# Selecting one of the point defects in crystals that contain sulfur by its change in volume per atom

Which of 13 point defects in crystals that contain sulfur has a change in volume per atom of 0.86 %, within 0.20 %? Candidates are calculated one at a time with SevenNet-0 in SevenNet. The distance to the site's neighbours of each candidate is known from earlier calculations. The values are listed below.

<table>
<tr><th>candidate</th><th>crystal structure</th><th>defect</th><th>mean distance to neighbours (Å)</th></tr>
<tr><td>Sn2SeS</td><td>R-3m</td><td>Br-doped, cell of 28 atoms</td><td>3.19</td></tr>
<tr><td>Zn3TeSeS</td><td>P3m1</td><td>Bi-doped, cell of 36 atoms</td><td>2.69</td></tr>
<tr><td>NaCrS2</td><td>R-3m</td><td>12.5% P</td><td>2.39</td></tr>
<tr><td>LaCuSO</td><td>P4/nmm</td><td>Se-doped, cell of 32 atoms</td><td>2.59</td></tr>
<tr><td>Sr2SeS</td><td>P4/nmm</td><td>25% Sb</td><td>3.22</td></tr>
<tr><td>MgPbSeS</td><td>Cm</td><td>25% Cl, −1.6% biaxial strain in the (11-20) plane</td><td>2.94</td></tr>
<tr><td>Cd4HgS5</td><td>R3m</td><td>N-doped, cell of 30 atoms</td><td>2.21</td></tr>
<tr><td>ZnCd3Se2S2</td><td>P3m1</td><td>Cl-doped, cell of 32 atoms</td><td>2.80</td></tr>
<tr><td>ZnS</td><td>zinc blende</td><td>Pt-doped, cell of 32 atoms</td><td>2.35</td></tr>
<tr><td>Cd4TeS3</td><td>P-43m</td><td>P-doped, cell of 32 atoms</td><td>2.52</td></tr>
<tr><td>CdS</td><td>wurtzite</td><td>In-doped, −0.8% biaxial strain in the (0001) plane, cell of 36 atoms</td><td>2.52</td></tr>
<tr><td>Mg2HgSeS2</td><td>P3m1</td><td>Sb-doped, cell of 24 atoms</td><td>2.73</td></tr>
<tr><td>CrCuS2</td><td>R3m</td><td>Al-doped, cell of 28 atoms</td><td>2.48</td></tr>
</table>

For point defects in crystals that contain sulfur, earlier results link the distance to the site's neighbours to the change in volume per atom. Those with a larger distance to the site's neighbours mostly have a larger change in volume per atom. The search makes use of this trend.

Candidate 1 is Al-doped CrCuS2. Its change in volume per atom is 0.50 %. Too low a result calls for a larger distance to the site's neighbours. The candidate P-doped Cd4TeS3, at 2.52 Å, gives 0.54 %. The value lies below the target. The next choice is Bi-doped Zn3TeSeS, with a larger distance to the site's neighbours of 2.69 Å. It gives 2.98 %. This result is too high, so the next candidate should have a smaller distance to the site's neighbours. It is Se-doped LaCuSO, with a distance to the site's neighbours of 2.59 Å, and gives 1.03 %. The crystal therefore meets the target. No further candidates were examined.